The aim of this search is to identify, among 13 crystals that contain zinc, one whose band gap equals 4.9 eV to within 0.1 eV. Each candidate was calculated individually with FLEUR MaX-R8.1 at the LDA (VWN) level. Structural relaxation had been carried out with PBE before the present calculations. For all candidates, the mean atomic mass is available beforehand, as listed below.

```
candidate   structure  mean atomic mass (u)
MgZnSnO4       Pmc2_1                  38.9
ZnCd3O4          C2/m                  58.3
Ca3ZnF8          Cmmm                  28.1
Sc2ZnO4           R3m                  31.3
Zn3CdO4          Amm2                  46.6
Zn5HgS6          P3m1                  60.0
Zn3Cd            Pmm2                  77.1
ZnNi4Pb         P-6m2                  84.6
EuZnTe2          R-3m                 118.1
Zn2GeSbP         P4mm                  71.2
Zn2SeS           P3m1                  60.4
Mn2ZnPd        P4/mmm                  70.4
ZnCd3Se2S2       P3m1                  78.1
```

Earlier results for crystals that contain zinc show that those with a higher mean atomic mass mostly have a smaller band gap, and this trend was used to guide the choice of candidates.

The calculation for Zn5HgS6, the first candidate, gives 0.7 eV.

Being below the target, this result points to a lower mean atomic mass. Sc2ZnO4, with 31.3 u, was therefore calculated next and gives 2.7 eV.

Since the result is too low, a candidate with a lower mean atomic mass was selected, namely Ca3ZnF8 (28.1 u), which gives 4.9 eV.

Its value matches the target of 4.9 eV within the tolerance, so this is the crystal being looked for.